# ScInN2 (R-3m): finding the strain along [0001] under uniaxial stress that gives the wanted static permittivity

For ScInN2 (R-3m), at which strain along [0001] under uniaxial stress does the static permittivity come to 48.29 within 0.20? This is settled by PBE calculations in Quantum ESPRESSO 7.5. We can run at -0.75, 0, +0.75 and +1.5 % and at no other settings.

At 0 % the calculation returns 49.51.

Too high so far. A second run at -0.75 % is needed to see which way to move. Result: 48.27.

That is near enough to 48.29. Search finished after two runs.

An interpolation between the runs suggests that 48.29 itself would come at roughly -0.738 %.